Screening crystals of space group R-3m that contain oxygen by band gap

Our aim is a crystal with a band gap of 1.069 eV, within 0.100 eV, among 8 crystals of space group R-3m that contain oxygen. We calculate candidates one after the other with AM05 in Quantum ESPRESSO. All structures have already been relaxed with PBE, and we use them as they are. Below, we list the mean atomic mass of each candidate, available before the search.

| candidate | mean atomic mass (u) |
|---|---|
| SnSiO4 | 35.13 |
| KBiO2 | 70.02 |
| NaBiO2 | 65.99 |
| SiGeO4 | 27.45 |
| LiBiO2 | 61.98 |
| Mg3ZnO4 | 25.29 |
| MnCdO2 | 49.84 |
| AgBiO2 | 87.21 |

Earlier results for crystals of space group R-3m that contain oxygen show that those with a higher mean atomic mass mostly have a smaller band gap, and this guides the choice.

Our first calculation, for Mg3ZnO4, yields a band gap of 3.043 eV. To bring the value down, we take LiBiO2, a crystal with a higher mean atomic mass of 61.98 u. The result is 1.125 eV. This crystal meets the criterion, and the search closes.